# Searching crystals that contain hafnium for a chosen formation energy

This search goes through 10 crystals that contain hafnium to find one with a formation energy of -0.9660 eV/atom, within 0.0500 eV/atom. The formation energy is calculated with PBEsol in GPAW 26.7.0, one candidate at a time. The table below collects the mean nearest-neighbour distance for all candidates, known from earlier calculations.

```
candidate          mean nearest-neighbour distance (Å)
Hf4TiTa5Si6 (P3)                                 2.626
ZrHf2C3 (Immm)                                   2.311
Sc2HfNbAg4 (Pmm2)                                2.876
ZrHfGeSe6 (P3m1)                                 2.689
HfTa3Si4 (Pm)                                    2.511
YHfC2 (R-3m)                                     2.365
Hf3TiN4 (Pm-3m)                                  2.225
ZrHf2C3 (I4/mmm)                                 2.308
HfGeO4 (I4_1/a)                                  1.849
Rb4HfSe4 (P-43m)                                 2.933
```

For crystals that contain hafnium, earlier results show a common pattern: when the mean nearest-neighbour distance is larger, the formation energy is mostly higher as well. Let's use that to pick candidates.

We begin with HfTa3Si4. Its calculated formation energy is -0.5679 eV/atom. Because the result is too high, we choose YHfC2, whose mean nearest-neighbour distance of 2.365 Å is smaller. Its result is -0.5117 eV/atom. Here YHfC2 breaks the rule of thumb, since its result lies further from the target. This shows that mean nearest-neighbour distance is not everything, so we keep searching. Because the result is too high, we choose Hf3TiN4, whose mean nearest-neighbour distance of 2.225 Å is smaller. Its result is -1.8737 eV/atom. A straight line through the last two results puts the target at a mean nearest-neighbour distance of about 2.318 Å. Among the crystals left, ZrHf2C3 (Immm) comes nearest (2.311 Å), and it gives -0.9796 eV/atom. That value is close enough to the target of -0.9660 eV/atom, and this crystal is the one the search was after. It took four runs.